# Finding the share of Ga replaced by Al at which ZnGa4CdO8 (C2/m) reaches a given formation energy

Here it is shown how the share of Ga replaced by Al can be found at which the formation energy of ZnGa4CdO8 (C2/m) equals −1.914 eV/atom to within 0.040 eV/atom. Each run is a calculation with PBE in SIESTA 5.4.2. For this question, the settings at which runs can be carried out are 0, 25, 50, 75 and 100 %, and no others.

To begin with, a calculation is made at 25 %. It gives −1.759 eV/atom. Since the value is too high and the right direction is not yet known, a second run is made at 0 %. This gives −1.585 eV/atom. A linear estimate from the last two runs puts the target at about 47 %. Since the nearest setting that can be used is 50 %, the next run is made there. It gives −1.938 eV/atom. The required accuracy has been reached, and the search is finished with three runs.